## Which of the films with (111) faces has the desired work function?

Calculations with PBE in VASP are used to identify which of 10 films with (111) faces reaches a work function of 5.015 eV, within 0.050 eV, by taking the candidates one at a time.

From earlier calculations, we know the mean nearest-neighbour distance of each candidate. The values are collected in the table below.

| candidate | crystal structure | film | mean nearest-neighbour distance (Å) |
|---|---|---|---|
| Cd2AgAu(111) | – | 7 Å, Cd at the surface | 2.93 |
| Al3Ni(111) | Cu3Au type | 8.9 Å | 2.61 |
| LaSn2Bi(111) | – | 9 Å, Sn at the surface | 3.21 |
| MgCd3(111) | Cu3Au type | 7.7 Å | 3.15 |
| In(111) | bcc | 7.7 Å | 3.17 |
| Al(111) | – | 12 Å, Al at the surface | 2.86 |
| Fe5Co6Ni9(111) | – | 10 Å, Co at the surface | 2.47 |
| Co(111) | – | 14 Å, Co at the surface | 2.45 |
| Nb2Rh3Ir3(111) | – | 9 Å, Rh at the surface | 2.64 |
| ZrIr3(111) | Cu3Au type | 6.9 Å | 2.75 |

Since earlier results for films with (111) faces show that a larger mean nearest-neighbour distance mostly goes with a smaller work function, the mean nearest-neighbour distance of each candidate serves as a guide in choosing which one to try.

For the first candidate, In(111), the work function is found to be 3.833 eV. Since the value lies below the target, we turn to a crystal with a smaller mean nearest-neighbour distance, namely Fe5Co6Ni9(111) with 2.47 Å, and obtain 5.037 eV. This crystal is therefore the one the search was looking for.